Using MACE-MPA-0 in MACE 0.3.16, we calculate the longitudinal speed of sound of 12 crystals that contain silver one by one until one reaches 4.56 km/s within 0.06 km/s. Earlier calculations give the volume per atom of each candidate, as the table lists.

```json
[
  {"candidate": "AlCoAg (I4mm)", "volume per atom (Å³)": 14.05},
  {"candidate": "Ni3Ag2 (R-3m)", "volume per atom (Å³)": 13.82},
  {"candidate": "LiGa2Ag (P2/m)", "volume per atom (Å³)": 16.46},
  {"candidate": "NiCuAg4Sn2 (Pmm2)", "volume per atom (Å³)": 17.46},
  {"candidate": "CoNi3Ag4 (R3m)", "volume per atom (Å³)": 14.57},
  {"candidate": "LiAg2Sn (Pm-3m)", "volume per atom (Å³)": 18.65},
  {"candidate": "Zn3Ag3GeSn (Pm)", "volume per atom (Å³)": 18.18},
  {"candidate": "In3AgSe2N2 (P-4m2)", "volume per atom (Å³)": 21.63},
  {"candidate": "SrAgO2 (P4/mmm)", "volume per atom (Å³)": 15.34},
  {"candidate": "CuAgPt2 (P4/mmm)", "volume per atom (Å³)": 15.25},
  {"candidate": "AlCu2Ag (R3m)", "volume per atom (Å³)": 14.48},
  {"candidate": "AgPd3 (Cu3Au type)", "volume per atom (Å³)": 15.98}
]
```

Earlier work on crystals that contain silver shows the longitudinal speed of sound mostly falling as the volume per atom rises, so candidates with a larger volume per atom are expected to have a lower longitudinal speed of sound.

Our first calculation, on LiAg2Sn, returns 3.16 km/s.

The value falls short, so we move to Ni3Ag2, with a smaller volume per atom of 13.82 Å³. It returns 4.55 km/s.

This crystal is the one the search looks for, so it ends here.